### Minimum direct gap of ZrO2 (P4_2/nmc) as a function of thickness of a film with (100) faces

At which thickness of a film with (100) faces does the minimum direct gap of ZrO2 (P4_2/nmc) reach 5.078 eV, within 0.050 eV? Calculations with HSE06 in VASP 6.6.1 are used to find out. For the record, PBE was used to relax the crystal structures before these values were calculated. The available settings are limited to 5.4, 9.1, 12.7 and 16.3 Å.

Run one is at 5.4 Å and comes out at 4.106 eV. Run one used an extreme setting, and its value was too low. That leaves settings on one side only, and 12.7 Å comes next, giving 4.937 eV. Right direction, but still short of the target. The next run is further along, at 16.3 Å, and gives 5.051 eV. That is within tolerance of the target, so the search stops here after three runs.